We searched 14 crystals that contain germanium for a volume per atom of 14.65 Å³ (tolerance 0.50 Å³), calculating one candidate after another with PBE in VASP 6.6.1. For all candidates the mean atomic mass is already available:

```
candidate	mean atomic mass (u)
Ge4Te2SeS (P2/m)	82.09
SmMn4Ge2 (Pnnm)	73.62
Si2Ge (C2/m)	42.93
Ru6SiGe (P4/mmm)	88.39
Sc2GeSe4 (I-4m2)	68.35
GeSn3C2 (I-4m2)	75.46
ZrMnGe (Pnma)	72.93
TaPdGe (P4/nmm)	120.00
CoGe (CsCl type)	65.78
V6FeGe (Pm-3)	54.27
YPdGe (half-Heusler)	89.32
Si3Ge2C5 (P3m1)	28.96
V3GeTe5Se (Fmm2)	94.24
GePb (P-3m1)	139.91
```

Among earlier results for crystals that contain germanium, those with a higher mean atomic mass mostly have a larger volume per atom, which guides the choice here.

Starting with Ge4Te2SeS, we obtain 24.19 Å³.

Too high. A lower mean atomic mass should help, so Si3Ge2C5 (28.96 u) comes next, giving 11.17 Å³.

A straight line through the last two results puts the target at a mean atomic mass of about 43.16 u. Of those left, Si2Ge comes nearest (42.93 u), and it gives 21.41 Å³.

The closest result was 11.17 Å³, obtained for Si3Ge2C5. That is not close enough, as the results and the guiding rule indicate a mean atomic mass between 28.96 u and 42.93 u, and no candidate left untried lies in that range. The search therefore closes without a result.